Target: a volume per atom of 12.71 Å³ for SrTiO3 (P6_3/mmc), within 0.01 Å³. I vary the strain along [1-100] under uniaxial stress and calculate with rigid-ion Morse, using LAMMPS. I can only run the calculation at -1, 0, +1 and +2 %.

I start at 0 %. It gives 12.58 Å³. The value so far is too low. Since stretching a crystal usually gives it more volume, I moved to +2 %, which gave 12.71 Å³. This is close enough to 12.71 Å³. The search ends after two runs.